To find which of 8 films with (100) faces reaches an ionisation energy of 5.83 eV within 0.05 eV, the candidates are calculated in turn with WC in SIESTA. The crystal structures used here were relaxed beforehand with r2SCAN.

The following table gives the band gap of the candidates, as obtained in earlier calculations.

```
candidate        crystal structure    film  band gap (eV)
Ga5As3P2(100)                 Imm2   7.9 Å          1.114
Cd6TeS5(100)                    C2  12.6 Å          1.377
GaIn4As5(100)                  I-4  14.2 Å          0.804
Mg4ZnO5(100)                  C2/m  17.2 Å          0.313
AlIn2SbAs2(100)               Imm2   6.4 Å          0.311
CsAuBr3(100)                I4/mmm   3.8 Å          0.288
MgCd2S3(100)                Pmn2_1   4.1 Å          2.794
In3As2P(100)                  Imm2   4.3 Å          1.740
```

Previous results for films with (100) faces point to a common trend, in which candidates with a larger band gap mostly have a higher ionisation energy. This trend is used to pick the next candidate.

The search begins with Ga5As3P2(100), which gives 5.03 eV.

The result is below the target. The search therefore moves to a crystal with a larger band gap, In3As2P(100) (1.740 eV), which gives 5.20 eV.

Because the value is too low, the search turns to MgCd2S3(100), which has a larger band gap (2.794 eV). The calculation gives 6.30 eV.

At this point the workflow stops. The rule used to choose candidates, together with the results gathered, places the wanted band gap between 1.740 eV and 2.794 eV. None of the candidates not yet computed has a value in that interval, so no further run is started. The nearest result was that of MgCd2S3(100), 6.30 eV.